# Matching a desired band gap among crystals of space group P1

Among 10 crystals of space group P1, the search looks for one whose band gap comes to 2.295 eV, give or take 0.090 eV, calculating candidates one by one with LDA in SIESTA. These calculations started from structures already relaxed with r2SCAN.

The mean atomic mass of all candidates is already available and is shown below.

```
candidate     mean atomic mass (u)
Sc4AlGa2BN8                     29
Hg2GeSnBi3P                    156
KNaLi6Pb2O8                     36
Nb2PtIrW2Mo2                   142
Si3Ge2Sn3                       73
Zn5CdW2N8                       57
HfTi7O16                        32
Y2Sc4AlGaN8                     35
Mg2InCuSe4                      68
Hg2GeSnSb3P                    124
```

For crystals of space group P1, previous calculations show that those with a higher mean atomic mass usually have a smaller band gap, and the search makes use of this trend.

For Hg2GeSnSb3P, the first crystal tried, the result is 0.000 eV. The value lies below the target. A lower mean atomic mass is needed, and HfTi7O16, with 32 u, gives 2.289 eV. That is within the tolerance, so this crystal is the one the search was looking for, found after two runs.